We wanted to find the biaxial strain in the (0001) plane at which NbCrW2N4 (P3m1) had a density of 12.39 g/cm³, give or take 0.04 g/cm³. For that we ran PBEsol in the unnamed code. Only the settings -2, -1, 0, +1 and +2 % are admissible for the calculations.

The first run, at 0 %, gave 12.23 g/cm³. At this point the value was too low. We knew that stretching a crystal usually lowers its density, so we moved to -2 %, which gave 12.60 g/cm³. A straight line through the last two runs reached the target at about -0.9 %. The nearest setting available was -1 %, and it gave 12.41 g/cm³. So we had hit the target within the tolerance and stopped.